At which strain along [001] under uniaxial stress does the band gap of BaTiO3 (C222_1) reach 2.258 eV, within 0.004 eV? This is determined by calculations with PBE in VASP. No settings other than 0, +0.5, +1 and +1.5 % were considered in the calculations.

First, a run at 0 % is performed, giving 2.169 eV. The extreme setting used first gave too low a value. Consequently, only the settings on one side were left to be tried, and the run with +0.5 % followed, yielding 2.198 eV. A linear estimate through the last two results gives about +1.53 %. The closest available setting, +1.5 %, is used next and yields 2.255 eV. The deviation from the target is within the tolerance. The search was therefore closed.